The aim here is to find the pressure at which the volume per atom of W3Mo5N8 (P-3m1) equals 10.21 Å³ to within 0.02 Å³. The calculations use CHGNet 0.3.0 as implemented in the chgnet package. Calculations are available only at 0, 3, 6 and 12 GPa.

The search starts at 12 GPa, where the result is 9.95 Å³. It is known that pressure lowers the volume per atom. Given a result that is too low, the search continued with 3 GPa, which gave 10.21 Å³. With this result inside the tolerance, the search is complete.